We sought the thickness of a film with (110) faces at which the mean nearest-neighbour distance of InP (zinc blende) reaches 2.481 Å, within 0.002 Å, using PBEsol calculations in VASP. Runs can be carried out only at 4.2, 8.3, 12.5 and 16.6 Å, with no intermediate settings.

Starting at 12.5 Å, we obtain 2.526 Å. This exceeds the target, so a second run at 8.3 Å was needed to see which way to proceed, and it gives 2.522 Å.

This moves toward the target without reaching it, and the next run, further on at 4.2 Å, yields 2.482 Å. This value is within the tolerance, so the search ends after three runs.